Search across 9 crystals that contain magnesium. Target band gap: 4.88 eV ± 0.20 eV. Each candidate is run with WC in GPAW 26.7.0. The crystal structures used here had been relaxed with r2SCAN. Available beforehand: mean atomic mass for every candidate.

```
candidate    structure  mean atomic mass (u)
Mg3Zn2CdTe6         Cm                 90.14
MgSO4             Cmcm                 20.06
Mg2Bi2O7          C2/m                 52.60
MgGeBi2          I-42d                128.72
MgTlBi          P4/nmm                145.89
Mg3ZnO4         P4/mmm                 25.29
Mg3Hf2O7        Cmc2_1                 45.16
SrMg2AsP          P4mm                 48.43
MgSc4ZnSe8       F-43m                 64.38
```

The choice follows a trend seen before in crystals that contain magnesium. A higher mean atomic mass there mostly means a smaller band gap.

Starting with SrMg2AsP, the band gap comes out as 1.59 eV. This lies below the target. A crystal with a lower mean atomic mass is tried next: MgSO4, at 20.06 u. The result is 5.89 eV. Linear estimate: mean atomic mass near 26.72 u. Mg3ZnO4, at 25.29 u, is nearest among those left and gives 2.62 eV. Search closed without a match. From the results so far and the selection rule, the wanted crystal should have a mean atomic mass between 20.06 u and 25.29 u, but none of the untried candidates falls in that range. Closest result: 5.89 eV for MgSO4.